Calculations with PBEsol in Quantum ESPRESSO locate the pressure that brings the lattice parameter b of Ta3NbRu4 (Pmmm) to 6.021 Å, within 0.002 Å. The runs are restricted to 0, 1.5, 3 and 6 GPa.

Run one, at 0 GPa, gives 6.062 Å. The result is too high, and because pressure usually shortens the lattice parameters, the correction points toward 1.5 GPa. The run there gives 6.051 Å.

A linear estimate places the target at about 5.6 GPa. The run at the nearest setting, 6 GPa, yields 6.021 Å. As this lies within the tolerance, no further runs are needed. The search took three runs.

The runs described above are listed below in the order performed.

\begin{tabular}{lr}
\hline
pressure (GPa) & b (Å) \\
\hline
0 & 6.062 \\
1.5 & 6.051 \\
6 & 6.021 \\
\hline
\end{tabular}